Candidates among crystals of two elements for a required Fermi velocity

A Fermi velocity of 5.307 ×10⁵ m/s, within 0.200 ×10⁵ m/s, was sought among 9 crystals of two elements by calculating one candidate at a time with PBE in GPAW 26.7.0. The structures used had been relaxed beforehand with rev-vdW-DF2. Each candidate's mean atomic mass, known beforehand, is shown below.

| candidate | mean atomic mass (u) |
|---|---|
| CuBr2 (CdI2 type) | 74 |
| FeCl2 (fluorite) | 42 |
| CoTe2 (CdI2 type) | 105 |
| PtTe (R-3m) | 161 |
| FeS (P4/nmm) | 44 |
| GeSe2 (CdI2 type) | 77 |
| FeCl2 (P-3m1) | 42 |
| FeCl2 (CdI2 type) | 42 |
| FeCl2 (R-3m) | 42 |

For crystals of two elements, earlier results indicate that the Fermi velocity is mostly higher where the mean atomic mass is higher. This was taken into account when the candidates were chosen.

The search was begun with FeS, for which 3.139 ×10⁵ m/s was obtained. A crystal with a higher mean atomic mass was needed after this low value, and GeSe2, at 77 u, was calculated, giving 3.222 ×10⁵ m/s. Too low a result led to the choice of a crystal with a higher mean atomic mass, namely CoTe2 (105 u), which yielded 5.244 ×10⁵ m/s. Since the result corresponds to the target of 5.307 ×10⁵ m/s, this crystal was taken as the one sought.